**Setting the electron affinity of BiSbTe2Se (single layer) through the strain along a shortest lattice vector under uniaxial stress**

The strain along a shortest lattice vector under uniaxial stress is sought at which the electron affinity of BiSbTe2Se (single layer) reaches 4.335 eV, within 0.020 eV. This is answered by calculations with PBEsol in VASP. No settings other than -3, -1.5, 0, +1.5 and +3 % can be used for the runs.

A first run at 0 % gives 4.479 eV.

This is too high. From one run, the direction is not known. So a second run is made at +1.5 %. It gives 4.582 eV.

A straight line through the last two runs reaches the target at about -2.1 %. The nearest available setting is -1.5 %. It gives 4.393 eV.

From a linear estimate, the target is expected near -2.4 %. So -3 % is used, as the closest setting. The result is 4.326 eV.

This is within the tolerance, and the search ends.